Target: a maximum zone-centre phonon frequency without LO shift of 207 cm⁻¹ within 20 cm⁻¹. Candidates: 12 crystals of four elements. Calculations: PET-OMat-S, UPET 0.3.1, one at a time. The mean atomic mass of each candidate is already known:

```
candidate           mean atomic mass (u)
MgCd2HgS4 (P3m1)                      72
ZrNb2MoO8 (Pmm2)                      42
NaInB2C2 (P-3m1)                      31
Y2Fe3Ru3Si4 (P2/m)                    63
HfTi2CN2 (Imm2)                       52
MgZn5Te3Se3 (P3m1)                    81
GaInAsP (Pmn2_1)                      73
Al5GaSb3As3 (P3m1)                    66
AlGa4InSb6 (Cm)                       96
Al4SbAs2P (P-42m)                     51
NiCuPd2Sn2 (Immm)                     95
NiPdPt2Ge4 (Pm)                      106
```

Earlier results for crystals of four elements show that those with a higher mean atomic mass mostly have a lower maximum zone-centre phonon frequency without LO shift. This guides the choice among the candidates.

1. First, Al4SbAs2P. Result: 380 cm⁻¹.
2. Above the target, so the choice moves to a higher mean atomic mass. GaInAsP (73 u) gives 334 cm⁻¹.
3. Too high. Next candidate, higher in mean atomic mass: MgZn5Te3Se3 (81 u), with 270 cm⁻¹.
4. Estimate (straight line, last two results): mean atomic mass of 89 u. Remaining candidate closest to it: NiCuPd2Sn2, 95 u. Result: 203 cm⁻¹.

This crystal is the one sought, and the search ends.